Which biaxial strain in the (0001) plane gives Ru6SiGe2 (P-6) the wanted density

The question was at which biaxial strain in the (0001) plane the density of Ru6SiGe2 (P-6) reached 10.515 g/cm³, within 0.010 g/cm³. We answered it with PBEsol calculations in VASP. Runs were possible only at -1, -0.5, 0, +0.5 and +1 %.

A first run at 0 % came out at 10.397 g/cm³. So far the result was too low. It is known that stretching a crystal usually lowers its density. That pointed to -1 % as the next setting. The run gave 10.511 g/cm³. This lay within the tolerance of the target, so we stopped.